The strain along a shortest lattice vector under uniaxial stress is varied until the effective electron mass of WTe2 (single layer), calculated with PBEsol in VASP, lies within 0.004 mₑ of 0.288 mₑ. Calculations are available only at -3, 0, +1.5 and +3 %.

A first run at 0 % yields 0.312 mₑ. A second run is needed to find the direction, as the value is too high. At -3 % it gives 0.426 mₑ.

Reversing direction, a run at +3 % gives 0.290 mₑ. That is close enough to 0.288 mₑ. The search needed three runs in all.